**Target effective hole mass search in crystals of space group P2/m**

This search goes through 10 crystals of space group P2/m, calculating the effective hole mass of each in turn with PBE in CP2K, until one reaches 0.568 mₑ within 0.040 mₑ.

From earlier calculations, each candidate has a known minimum direct gap:

| candidate | minimum direct gap (eV) |
|---|---|
| Si2GeSnO8 | 1.980 |
| YAl2InN4 | 1.225 |
| La4N3F3 | 1.049 |
| CdCuF3 | 0.991 |
| YSc2AlN4 | 0.300 |
| Cu7AgO4 | 0.494 |
| TlCu7O4 | 0.723 |
| YSc2InN4 | 0.804 |
| YSc2GaN4 | 0.553 |
| Sc7InN8 | 0.403 |

The choice is guided by earlier results for crystals of space group P2/m: where the minimum direct gap is larger, the effective hole mass is mostly larger too.

For YSc2AlN4, the first candidate, the effective hole mass is 0.326 mₑ. Below target, so the search moves to a larger minimum direct gap: Cu7AgO4 at 0.494 eV gives 0.561 mₑ. The search ends here, after two runs: this crystal meets the target, 0.568 mₑ.